# A target formation energy among crystals that contain tin

We now seek, among 9 crystals that contain tin, a crystal with a formation energy of -0.230 eV/atom, allowing 0.040 eV/atom. The formation energy is obtained with PBE+D3(BJ) in VASP for one candidate after another.

Earlier calculations give the volume per atom of every candidate. These values are collected in the following table.

```
candidate          volume per atom (Å³)
Mo3SnTe8 (Pm)                     25.33
InAu2HgSn (P-6m2)                 23.25
ZnSn3O4 (Pmm2)                    17.37
Sn4Te4SeS3 (P3m1)                 26.60
Ti2TaSnSe8 (P2/m)                 22.47
SnPb3I8 (P-3m1)                   41.41
PtSnSe3S (Pm)                     21.80
Sn3SeS5 (Cm)                      23.08
ZnSn2O3 (P2_1/m)                  17.22
```

In earlier results for crystals that contain tin, the crystals whose volume per atom is larger mostly have a formation energy that is higher. This trend guides the choice. For ZnSn3O4, the first candidate, the calculation gives a formation energy of -1.261 eV/atom. Too low. Following the rule of thumb, we choose Sn4Te4SeS3, whose volume per atom of 26.60 Å³ is larger, and find -0.234 eV/atom. Since the result is within the tolerance, the search has found its crystal.